# Search over biaxial strain in its plane for a chosen mean nearest-neighbour distance in In2SeS (single layer)

The question is which biaxial strain in its plane gives In2SeS (single layer) a mean nearest-neighbour distance of 2.6302 Å, within 0.0020 Å. It is answered by calculations with SevenNet-0, carried out in SevenNet. Calculations are available only at the following settings: -2, -1, 0, +1 and +2 %.

At 0 %, the first run yields 2.6200 Å. As the result to date is too low, and because stretching a crystal usually moves its atoms apart, the search moves to +2 %. This gives 2.6408 Å.

A linear estimate from the last two runs puts the target at about +1.0 %. The closest setting available is +1 %, and it gives 2.6303 Å. That is close enough to 2.6302 Å, and no further runs are made. In total three runs were needed.